Question: at which biaxial strain in the (001) plane does the volume per atom of Sn2P2O7 (P2_1/c) reach 14.74 Å³, within 0.06 Å³? Answered by calculations with PBEsol in VASP. The calculations can be done at -1.5, 0, +1.5 and +3 % and at no other settings.

First run at 0 %: 15.13 Å³. Current value: too high. Since stretching a crystal usually gives it more volume, the next setting is -1.5 %. Result: 14.76 Å³. The target was 14.74 Å³, and this result is within tolerance. Done.